A search of crystals that contain potassium by Debye temperature

The goal is to find which of 8 crystals that contain potassium has a Debye temperature of 240.02 K, within 10.00 K. The Debye temperature is calculated with MACE-MPA-0 in MACE 0.3.16, one candidate at a time.

The following table gives the mean atomic mass of each candidate, which is already known.

```json
[
  {"candidate": "KAg2PS4", "structure": "I-42m", "mean atomic mass (u)": 51.76},
  {"candidate": "KLi3Nb4O12", "structure": "R3", "mean atomic mass (u)": 31.18},
  {"candidate": "K2ZrRuO6", "structure": "Fm-3m", "mean atomic mass (u)": 36.65},
  {"candidate": "KScSn2O6", "structure": "Amm2", "mean atomic mass (u)": 41.75},
  {"candidate": "K5Sr2P3", "structure": "Fmmm", "mean atomic mass (u)": 46.37},
  {"candidate": "KYSn2O6", "structure": "P4/mmm", "mean atomic mass (u)": 46.14},
  {"candidate": "Cs2K3NaTeO2", "structure": "P-4m2", "mean atomic mass (u)": 62.86},
  {"candidate": "KCa4AsO3", "structure": "P-6m2", "mean atomic mass (u)": 35.81}
]
```

The choice of candidate follows earlier results. For crystals that contain potassium, the Debye temperature mostly falls as the mean atomic mass rises.

The search begins with KYSn2O6. Its Debye temperature is 545.98 K. The value lies above the target. A crystal with a higher mean atomic mass is therefore next. This is Cs2K3NaTeO2, at 62.86 u. The result is 163.01 K. This result is too low. So the next candidate should have a lower mean atomic mass. I chose KAg2PS4, with a mean atomic mass of 51.76 u. It gives 208.82 K. From the last two results, a straight line points to a mean atomic mass near 44.20 u. Among those left, K5Sr2P3 has the closest value, 46.37 u. The calculation gives 242.66 K. The target of 240.02 K is met within the tolerance. The search over crystals took four runs.